## Protocol: the strain along the line at right angles to a shortest lattice vector under uniaxial stress needed for a target band gap of WMoS4 (single layer)

I want to find the strain along the line at right angles to a shortest lattice vector under uniaxial stress at which WMoS4 (single layer) has a band gap of 2.425 eV, within 0.007 eV. For this, I run GLLB-SC calculations in GPAW. All structures used here had first been relaxed with PBEsol. My calculations are restricted to the settings -0.75, 0, +0.75 and +1.5 %, so I cannot evaluate any value in between.

I begin with a run at 0 % and obtain 2.476 eV. With the value above the target and only one run done, I probe at +1.5 %. The result is 2.383 eV. The linear estimate from the last two runs is about +0.82 %. The closest setting is +0.75 %. It gives 2.429 eV. The target of 2.425 eV is reached at +0.75 %, with 2.429 eV. This concludes the search after three runs.